The question is which pressure brings the lattice parameter c of Na3V6N11 (P4bm) to 4.8968 Å, within 0.0500 Å. Each run uses PBEsol in the unnamed plane-wave code. Runs can be made at 0, 2.5, 5 and 10 GPa and at no other settings.

At 0 GPa, the result is 5.0645 Å.

So far the result is too high, and pressure usually shortens the lattice parameters. The search therefore moves to 5 GPa: 4.6879 Å.

The last two runs, joined by a straight line, point to about 2.2 GPa. 2.5 GPa is the closest available and gives 4.9301 Å.

The result lies within tolerance, and the search is complete after three runs.